This section asks what biaxial strain in the (100) plane brings the volume per atom of TiTaAl4 (Imma) to 15.85 Å³. A tolerance of 0.02 Å³ applies, and the calculations use PBEsol in VASP 6.6.1. The accessible settings are limited to 0, +0.8, +1.6 and +2.4 %.

A first run at 0 % gives 15.69 Å³.

The value so far is too low. It is known that stretching a crystal usually gives it more volume. The next run therefore uses +0.8 %, which gives 15.85 Å³.

This lies within the tolerance of the target, and the search ends.